For TaNb3Co12 (Pmm2), the question was at which strain along [010] under uniaxial stress its mean nearest-neighbour distance would equal 2.475 Å, within 0.002 Å. It was answered with SevenNet-0 calculations run in SevenNet. The settings open to the runs were limited to -3.6, -2.4, -1.2 and 0 %.

The search began at 0 %, which gave 2.480 Å. The last value was too high. The next setting, −1.2 %, was taken from the side indicated by the fact that stretching a crystal usually moves its atoms apart, and the run gave 2.469 Å. Between the adjacent settings −1.2 % and 0 %, the result passed through 2.475 Å without either value landing within the tolerance. The recorded best was 0 %, with 2.480 Å. On a straight line between the two results, the target would be reached at about −0.5 %.